### Choosing the pressure for a desired band gap in V2ZnO6 (C2/m)

At which pressure does the band gap of V2ZnO6 (C2/m) come to 2.260 eV, within 0.008 eV? This is determined here with r2SCAN+rVV10 calculations carried out in VASP. Structural relaxation had been carried out with r2SCAN before the properties were calculated. Runs can be carried out only at 0, 2, 4, 6 and 8 GPa, so the answer has to be found among these settings.

The initial run is made at 0 GPa and gives 2.420 eV.

With the first run at an extreme setting and its value too high, all remaining choices lay on one side. Of these, 2 GPa was taken next. Its result was 2.350 eV.

The last two runs define a straight line that crosses the target at about 4.6 GPa. Of the available settings, 4 GPa is closest, and it yields 2.313 eV.

Drawing a straight line through the last two runs places the target near 6.9 GPa. The closest setting that can be used is 6 GPa, and there the result is 2.287 eV.

A linear estimate from the last two points puts the target at roughly 8.1 GPa. The next run is therefore made at 8 GPa, the nearest available setting, and gives 2.261 eV.

The value now agrees with the target of 2.260 eV within the tolerance, and the search is complete after five runs.